Which of 11 crystals of space group R3m that contain phosphorus has a minimum direct gap of 0.73 eV, within 0.06 eV? Candidates are calculated one at a time with PBE+D3(BJ) in Quantum ESPRESSO. For the structures, a prior PBE relaxation was used. Candidates and their known mean atomic mass:

```
candidate    mean atomic mass (u)
GaInAsP                      72.6
Ga2AsP                       61.3
Al3Ga2As3P2                  50.7
Al4AsP3                      34.5
GaAlP2                       39.7
Al4SbAsP2                    45.8
Al4In3As3P4                  57.2
InBSbP                       69.6
Al2Ga3As3P2                  55.0
Al5SbAs2P2                   46.8
Al2AsP                       40.0
```

For crystals of space group R3m that contain phosphorus, past results show a higher mean atomic mass usually together with a smaller minimum direct gap. Candidates are picked accordingly.

Starting with GaInAsP, the result is 0.15 eV.

Below target, so the next pick is Ga2AsP, whose mean atomic mass, 61.3 u, is lower. Result: 0.72 eV.

Found it. This crystal meets the tolerance after two runs.